### Finding the share of Cr replaced by Nb at which Cr3Ga (Pm-3n) reaches the wanted lattice parameter a

I search for the share of Cr replaced by Nb that gives Cr3Ga (Pm-3n) a lattice parameter a of 5.1008 Å, within 0.0300 Å. The runs use PBEsol in VASP. The available runs cover 0, 33.3, 50, 83.3 and 100 %, with nothing in between.

I start at 33.3 % and get 4.7523 Å. That is too low, and one run does not tell me which way to go, so I make a second run at 0 %. It gives 4.5339 Å.

Drawing a straight line through the last two results, I expect the target near 86 %. I run the nearest available setting, 83.3 %, and get 5.0425 Å. From the last two runs, a linear estimate gives about 93 %. The nearest available setting is 100 %, and there I get 5.1183 Å. It falls within the tolerance, which ends the search after four runs.